We seek, among 12 crystals of space group P-3m1, a crystal with a band gap of 3.14 eV. A deviation of 0.10 eV is accepted. Each candidate is calculated separately with GLLB-SC, using GPAW. The crystal structures had been relaxed beforehand with r2SCAN. We already know the mean atomic mass of all candidates. It is listed below.

```
candidate  mean atomic mass (u)
SrCa2As2                   63.5
MgAl2C2                    20.5
Sr3SeS2                    67.7
Pb3Te2Se                  159.3
BaMg2N2                    42.8
Ge3Te2Se                   92.0
CaBe2As2                   41.6
CaMg2Sb2                   66.4
Mg2ZnO3                    27.0
Ca2PF                      32.5
Ca2MgS3                    33.4
SrCa2Sb2                   82.3
```

The choice is guided by a trend. For crystals of space group P-3m1, those with a higher mean atomic mass mostly show a smaller band gap.

The starting candidate is CaBe2As2. The value obtained is 1.44 eV.

This is too low. The next candidate should have a lower mean atomic mass. We take MgAl2C2, with a mean atomic mass of 20.5 u. It gives 3.17 eV.

The result matches the target of 3.14 eV. This crystal is the one sought.